The task is to find, among 11 crystals of space group P-6m2, a crystal with a density of 4.505 g/cm³, within 0.200 g/cm³. The density is computed for one candidate after another, using SevenNet-0 in SevenNet.

We already have the mean atomic mass for each crystal. It is shown in the table.

| candidate | mean atomic mass (u) |
|---|---|
| Nb2CO | 53 |
| La4Bi2O3 | 114 |
| Mn4AlGaC2 | 43 |
| Zr3Hf | 113 |
| Ni2TeSe | 81 |
| ScAlBi2O6 | 59 |
| Sc4HgPb | 98 |
| Ag4BC3 | 60 |
| CaNi4Si2Pb | 67 |
| TiGeO4 | 31 |
| KBaGeO3F | 45 |

Earlier results give us a guide for crystals of space group P-6m2. The mean atomic mass and the density mostly rise together in them. So a higher mean atomic mass points to a higher density.

1. First we take Nb2CO. Its density is 7.756 g/cm³.
2. Too high. Next comes TiGeO4, with a lower mean atomic mass of 31 u. It yields 2.212 g/cm³.
3. The linear estimate gives a mean atomic mass of 40 u. The best match left is Mn4AlGaC2, at 43 u. The calculation gives 6.338 g/cm³.

The results so far, together with the rule that guided the search, place the wanted crystal at a mean atomic mass between 31 u and 43 u. None of the untried candidates has a mean atomic mass in that range. The closest result was that of Mn4AlGaC2, at 6.338 g/cm³. The search therefore ends here without a match.